Exercise: at which strain along [100] under uniaxial stress does the density of In3SbAsP (Pm) reach 5.456 g/cm³, within 0.005 g/cm³? We answer this with PBEsol calculations in VASP 6.6.1. Consider only -3.6, -2.4, -1.2 and 0 %, since runs at any other setting are not possible here.

Start with 0 %. The result is 5.415 g/cm³. With the value too low, the next setting is chosen on the side indicated by the fact that stretching a crystal usually lowers its density. This is -1.2 %, and the result is 5.443 g/cm³. The last step went the right way but not far enough. The next run is at -2.4 %, further on, and gives 5.468 g/cm³. The target 5.456 g/cm³ is bracketed by the adjacent settings -2.4 % and -1.2 %, but no setting gives a result within the tolerance. Of the two, -2.4 % is closer, at 5.468 g/cm³. A linear estimate places the target at about -1.8 %.